The question is which of 14 crystals that contain tungsten has a density of states near the Fermi level of 1.24 states/eV per atom, within 0.04 states/eV per atom. I answer it by calculating the candidates one after another with revPBE in SIESTA 5.4.2. Here are the known values of the volume per atom for the candidates, taken from earlier calculations.

| candidate | structure | volume per atom (Å³) |
|---|---|---|
| TiW | Cmmm | 16.428 |
| WC | WC type | 10.632 |
| TcW3 | Pm-3n | 16.132 |
| WO2 | rutile | 11.378 |
| TaWSiN | Pmm2 | 13.529 |
| Ta2WN3 | R32 | 10.843 |
| NbW | Cmmm | 17.184 |
| NbW2 | CdI2 type | 17.498 |
| HfWO4 | Cmmm | 12.386 |
| WMoSiN | Pmm2 | 13.066 |
| CuW3 | Cu3Au type | 15.355 |
| RuW3 | Cu3Au type | 15.919 |
| W4MoN5 | P-6m2 | 10.440 |
| ReWO6 | P4/mmm | 13.850 |

Earlier results for crystals that contain tungsten show that those with a larger volume per atom mostly have a higher density of states near the Fermi level, and I used this to guide my choice.

I started with TiW. Its density of states near the Fermi level comes out as 1.43 states/eV per atom. Since the result is too high, I moved to CuW3, whose volume per atom is smaller at 15.355 Å³. The result is 0.55 states/eV per atom. Drawing a straight line through the two latest results suggests a volume per atom of roughly 16.196 Å³. The closest remaining crystal is TcW3, at 16.132 Å³, which yields 0.94 states/eV per atom. After three runs, I have not found the crystal I was looking for. From the results so far and the rule behind the search, it should have a volume per atom between 16.132 Å³ and 16.428 Å³, but none of the candidates I have not yet tried falls in that range. The closest result was that of TiW, at 1.43 states/eV per atom.